### The strain normal to the plane of Zr2NbO6 (P-3m1) as a function of biaxial strain in the (11-20) plane, and where it hits the target

The aim is to find the biaxial strain in the (11-20) plane at which Zr2NbO6 (P-3m1) has a strain normal to the plane of -0.501 %, to within 0.100 %. The runs use PBE in VASP. We can only run the calculations at -1, -0.5, +0.5 and +1 %.

First setting: +1 %. Result: -1.054 %. Because a crystal that is stretched in a plane usually gets thinner across it and the current value is too low, the next setting to try is -0.5 %. This yields 0.510 %.

The linear estimate from the last two runs puts the target near +0.47 %. We run at +0.5 %, the closest setting available, and get -0.527 %. This is within the tolerance, so the search ends here.

All runs so far are collected in the following table, in chronological order.

| strain (%) | normal strain (%) |
|---|---|
| 1 | -1.054 |
| -0.5 | 0.510 |
| 0.5 | -0.527 |